A target volume per atom among crystals that contain silicon

Which of 10 crystals that contain silicon has a volume per atom of 15.16 Å³, within 0.60 Å³? The volume per atom is calculated for one candidate at a time with SevenNet-0 in SevenNet. The mean atomic mass of each candidate is known in advance and given below.

```
candidate,structure,mean atomic mass (u)
Zr2TiMoSi8,P2,46
Mg2SiGeSe6,R3,62
Pt2Ru2Si3Ge,Pm,94
TiNi8Si6Ge,R3,47
LaNi2Si2,I4/mmm,62
Si3Ge4Sn3,R3m,73
K2La2Si3CO12,Pm,32
Cu4SiGeO8,I-4m2,34
Si3Sb4,Fd-3m,82
Si6GeC5,P3m1,25
```

Among crystals that contain silicon, a higher mean atomic mass has mostly gone with a larger volume per atom in earlier results, and the search uses this.

The first calculation, for Si3Sb4, gives a volume per atom of 26.44 Å³. The value is too high. Moving to a lower mean atomic mass, we take Cu4SiGeO8, whose mean atomic mass is 34 u, and obtain 11.29 Å³. The last two results, joined by a straight line, point to a mean atomic mass of roughly 46 u. Among those left, Zr2TiMoSi8 is closest at 46 u, and its result is 15.17 Å³. This is the crystal the search was looking for. It took three runs.